This section looks for the share of Si replaced by Ge at which the lattice parameter a of ZrSi2 (Cmcm) is 3.7625 Å, within 0.0060 Å. All runs use r2SCAN+SOC in the unnamed code. Calculations can be carried out only at the following settings: 0, 12.5, 62.5, 87.5 and 100 %.

Starting at 12.5 %, the result is 3.7030 Å. This is too low, and one run does not show which way to go, so a second run is made at 0 %. It gives 3.6892 Å. Using a straight line through the last two runs, the estimate is about 66 %. The nearest setting, 62.5 %, yields 3.7640 Å. That result lies within the tolerance, so the search stops here after three runs.